Which of the crystals of space group P-3m1 reaches a chosen formation energy

Which of 13 crystals of space group P-3m1 has a formation energy of -2.91 eV/atom, within 0.10 eV/atom? We calculate the formation energy with MACE-MPA-0 in MACE, one candidate at a time.

The following table gives, for every candidate, the mean nearest-neighbour distance known from earlier calculations.

| candidate | mean nearest-neighbour distance (Å) |
|---|---|
| LuScGa2O6 | 2.00 |
| GaIn2Sb3 | 2.97 |
| BaSr2Ti3O9 | 2.14 |
| ZrTi2Pb3Se9 | 2.62 |
| AlIn2Sb3 | 2.96 |
| Au2SnPbO4 | 2.11 |
| Ni3AuSn2 | 2.62 |
| ZrHfTiN3 | 2.21 |
| HgSnPb4Te6 | 3.19 |
| EuMg2Sb2 | 2.97 |
| Ba2SrNb3O9 | 2.23 |
| NaAlGaAgO4 | 2.02 |
| HfVAlC | 2.29 |

For crystals of space group P-3m1, previous results indicate that mean nearest-neighbour distance and formation energy mostly rise together, so that a larger mean nearest-neighbour distance points to a higher formation energy. This serves as a guide in the search.

The first candidate is AlIn2Sb3, and its formation energy comes out as 0.01 eV/atom. Since the result exceeds the target, the next candidate has a smaller mean nearest-neighbour distance. We take LuScGa2O6 (2.00 Å) and find -2.89 eV/atom. Here the result agrees with the target of -2.91 eV/atom, which identifies this crystal as the one sought.